Sought among 8 crystals that contain potassium: an effective electron mass of 0.6 mₑ, within 0.1 mₑ. Candidates are calculated one at a time with LDA in GPAW. Structures were relaxed beforehand with PBE.

Known minimum direct gaps of the candidates, taken from earlier calculations, are listed below.

```
candidate                 minimum direct gap (eV)
KLaMgWO6 (F-43m)                            2.527
K2CdSiSe4 (I-4)                             1.764
KTaO3 (cubic perovskite)                    2.647
KSbS2 (R-3m)                                1.300
KBe2BO3F2 (R32)                             5.694
KLaMgMoO6 (F-43m)                           1.905
KLaMgTeO6 (F-43m)                           2.075
RbKAu6S4 (Cm)                               1.243
```

Among crystals that contain potassium, those with a larger minimum direct gap have mostly had a larger effective electron mass in earlier results, which guides the search. Starting with KLaMgTeO6: effective electron mass 0.4 mₑ. Below the target, so a larger minimum direct gap is tried next. KTaO3, at 2.647 eV, gives 0.4 mₑ. Since the target is undershot, the next candidate is KBe2BO3F2, whose minimum direct gap is larger at 5.694 eV, and it returns 0.6 mₑ. Match found after three runs: this crystal meets 0.6 mₑ within tolerance.